# Selecting one of the films that contain germanium by its work function

I want to find which of the 11 films that contain germanium reaches a work function of 4.40 eV, within 0.02 eV. To answer this I calculate one candidate at a time with PBEsol in GPAW.

The candidates and their mean nearest-neighbour distances, taken from earlier calculations, are listed below.

| candidate | crystal structure | film | mean nearest-neighbour distance (Å) |
|---|---|---|---|
| Si3GeSn6As2(010) | – | 8 Å, As at the surface | 2.590 |
| WMoGe4(110) | Cmme | 8.1 Å | 2.533 |
| VGaGe2(11-20) | P3m1 | 8.2 Å | 2.506 |
| NiGe(100) | Pnma | 10.7 Å | 2.343 |
| W3Mo3Si2Ge4(10-10) | – | 8 Å, Si at the surface | 2.492 |
| PdPtGe2(010) | Pmc2_1 | 18.4 Å | 2.471 |
| Pt2GeCO2(010) | Pc | 16.2 Å | 1.689 |
| Ta2NbGe6(001) | C222 | 6.8 Å | 2.647 |
| CoMoGe2(100) | P2_1 | 4.8 Å | 2.437 |
| SiGe5C2(11-20) | P3m1 | 5.4 Å | 2.096 |
| RuGe(001) | P2_13 | 4.8 Å | 2.392 |

Earlier results for films that contain germanium show that those with a larger mean nearest-neighbour distance mostly have a smaller work function. This relation guides the choice among the candidates.

For SiGe5C2(11-20), the first candidate, I get 4.74 eV.

That is too high, so the next candidate should have a larger mean nearest-neighbour distance. I chose Ta2NbGe6(001), whose mean nearest-neighbour distance is 2.647 Å. It gives 4.39 eV.

I stopped after two runs, since Ta2NbGe6(001) gives 4.39 eV and so meets the target.